## Finding the biaxial strain in the (001) plane at which ZnO (zinc blende) reaches a target mean nearest-neighbour distance

To locate the biaxial strain in the (001) plane at which ZnO (zinc blende) attains a mean nearest-neighbour distance of 1.9613 Å within 0.0006 Å, we performed PET-OMAD-S+D3(BJ) calculations in UPET at several settings. Runs are available at -2, -1, 0, +1 and +2 % and at no other setting.

At 0 %, the starting point of the search, the result is 1.9595 Å. As the current result is too low and stretching a crystal usually moves its atoms apart, the search continues on the side this indicates, with +2 %. That run gives 1.9649 Å.

The linear estimate from the last two runs places the target at roughly +0.7 %, so the next run is made at +1 %, the nearest setting available. It gives 1.9624 Å. The search ends without a setting that satisfies the tolerance. Settings 0 % and +1 % are neighbours and their results enclose the target of 1.9613 Å, yet both miss it by more than allowed. Interpolating linearly between them places the target near +0.6 %, while the closest actual result, 1.9624 Å, belongs to +1 %.